Finding the biaxial strain in the (110) plane that gives HfTi2Si2 (I4/mmm) a chosen strain normal to the plane

Here the task is to find the biaxial strain in the (110) plane that brings the strain normal to the plane of HfTi2Si2 (I4/mmm) to 1.04 %, with a tolerance of 0.20 %. The runs are done with PBE in VASP. The runs I have available cover -2.4, -1.2, +1.2 and +2.4 % and nothing in between.

My first calculation is at +1.2 %. It gives -0.91 %. Since the value is too low and a crystal that is stretched in a plane usually gets thinner across it, I shift to -2.4 %. The result there is 2.02 %. A straight line through the last two runs reaches the target at about -1.2 %. The nearest setting available is -1.2 %, which gives 0.99 %. This is close enough to the target of 1.04 %, and the search ends after three runs.